Picking from crystals that contain tantalum a crystal with the right formation energy

The question was which of 11 crystals that contain tantalum has a formation energy of -0.715 eV/atom, to within 0.100 eV/atom. I calculated the formation energy for one candidate at a time with PBEsol in VASP 6.6.1. The candidates' mean nearest-neighbour distances, from calculations done earlier, are set out in this table:

```
candidate   structure  mean nearest-neighbour distance (Å)
Pr2TaSbTe2      P-4m2                                 3.04
Zr2HfTaO8        C222                                 2.04
TaNbP8         P4/mmm                                 2.29
Zr2TaSiC2        P3m1                                 2.33
LaLuTa2O8          P2                                 1.99
YTaPt2           Amm2                                 2.75
Ba2YTaO6       P4/mmm                                 2.21
TaNbC           P-3m1                                 2.18
TaSO           Pmn2_1                                 2.10
SrTaP2Cl         Ima2                                 2.50
HfTaNb2N4        P2/m                                 2.19
```

Earlier results for crystals that contain tantalum show that those with a larger mean nearest-neighbour distance mostly have a higher formation energy, and I used that to guide the choice.

The first candidate was Zr2TaSiC2, with a formation energy of -0.828 eV/atom.

Being below the target, this pointed towards a larger mean nearest-neighbour distance, so I took SrTaP2Cl next, with a mean nearest-neighbour distance of 2.50 Å, and got -0.961 eV/atom.

The result for SrTaP2Cl moved away from the target, against the rule of thumb, so the mean nearest-neighbour distance is clearly not all that counts. Since the result is below the target, I picked YTaPt2, whose mean nearest-neighbour distance is larger, at 2.75 Å. It came out at -0.762 eV/atom.

This crystal fits the target, so no further candidates needed checking.